### Looking through crystals of two elements for the right mean nearest-neighbour distance

The question was which of 9 crystals of two elements had a mean nearest-neighbour distance of 2.792 Å, within 0.030 Å. We calculated the mean nearest-neighbour distance one candidate at a time, with PBE in Quantum ESPRESSO 7.5.

The table below gave the mean atomic mass of each candidate, known before the search started.

| candidate | mean atomic mass (u) |
|---|---|
| AgCl (zinc blende) | 72 |
| Lu2O3 (P-3m1) | 80 |
| IrMo3 (Pm-3n) | 120 |
| GeO2 (I4_1/amd) | 35 |
| HfIr3 (Cu3Au type) | 189 |
| Ni3Au (Cu3Au type) | 93 |
| Al2Pd (antifluorite) | 53 |
| CoRh (WC type) | 81 |
| BeO (zinc blende) | 13 |

For crystals of two elements, earlier results suggested that when the mean atomic mass was higher, the mean nearest-neighbour distance was mostly larger too. That steered the choice.

1. We started with AgCl, which gave 2.624 Å.
2. Since the result was below the target, we moved to a higher mean atomic mass and took Ni3Au (93 u), which gave 2.615 Å.
3. The result for Ni3Au moved away from the target, against the rule of thumb, so mean atomic mass was not all that mattered. We went on with the search. With the result below the target, we chose IrMo3, which had a higher mean atomic mass at 120 u, and got 2.569 Å.
4. This time the rule of thumb failed. IrMo3 took us further from the target, so the mean atomic mass was not all that counted. We kept going. With the result below the target, we chose HfIr3, which had a higher mean atomic mass at 189 u, and got 2.803 Å.

So HfIr3 met the target, at 2.803 Å.